# Which pressure gives KHf2AsO6 (Amm2) the wanted lattice parameter c

The question is at which pressure the lattice parameter c of KHf2AsO6 (Amm2) reaches 5.89 Å, within 0.01 Å. I answered it with PET-MAD-S 1.6+D3(BJ) calculations in UPET 0.3.1. The setup allows runs at 0, 3, 6 and 9 GPa and at no other settings.

At 0 GPa, the first run gives 5.95 Å. The value so far is too high. Since pressure usually shortens the lattice parameters, the next run was 6 GPa, which gave 5.84 Å. A straight line through the last two runs reaches the target at about 3.3 GPa. The nearest available setting is 3 GPa, which gives 5.89 Å. That is close enough to 5.89 Å, so no further runs are needed.